**A target elastic constant C11 among crystals that contain nitrogen**

Which of 15 crystals that contain nitrogen has an elastic constant C11 of 131.7 GPa, within 20.0 GPa? To answer this, PET-OMAD-S calculations are run in UPET 0.3.1 on one candidate after another.

Earlier calculations provide the volume per atom of each candidate, and the table below summarises them.

| candidate | structure | volume per atom (Å³) |
|---|---|---|
| HfNb3N4 | Pm-3m | 10.690 |
| VW3N4 | P-6m2 | 9.701 |
| LuInN2 | P4/mmm | 12.711 |
| TaNbCN | P4/mmm | 10.715 |
| B4PN3 | P-43m | 7.313 |
| Ga7As3N4 | R3m | 15.722 |
| Sc3AlN4 | Pm-3m | 10.554 |
| Sr3BiN | Pm-3m | 27.633 |
| NaSnN | P6_3mc | 17.356 |
| Zr4C3N | Pm-3m | 12.464 |
| In4AsPN2 | P-42m | 20.609 |
| Mg4SiSn3N8 | R3m | 13.210 |
| YSc3In3N7 | R3m | 12.187 |
| HfTaWN3 | P3m1 | 10.551 |
| ScInN2 | P4/nmm | 11.872 |

For crystals that contain nitrogen, it is known from earlier results that the volume per atom and the elastic constant C11 mostly move in opposite directions: those with a larger volume per atom tend to have a lower elastic constant C11. This served as a guide in choosing.

The first candidate is Mg4SiSn3N8, and its elastic constant C11 comes out as 240.1 GPa. This is too high, so a crystal with a larger volume per atom is tried next: Ga7As3N4, whose volume per atom is 15.722 Å³. It gives 148.2 GPa. This crystal is therefore the one that was sought, found after two runs.